Task: find the biaxial strain in the (010) plane at which LaBi2 (Cmce) has a density of 9.498 g/cm³ (tolerance 0.030 g/cm³). Method: PET-OMat-S, in UPET. The admissible settings are -2, -1, 0, +1 and +2 %, and no others.

First result, at 0 %, is 9.194 g/cm³. The value so far is too low. Since stretching a crystal usually lowers its density, the next setting is -1 %, on the side this indicates. It gives 9.341 g/cm³. The last two runs, joined by a straight line, put the target near -2.1 %. Run at -2 %, the closest available: 9.481 g/cm³. This is within the tolerance, and the search ends.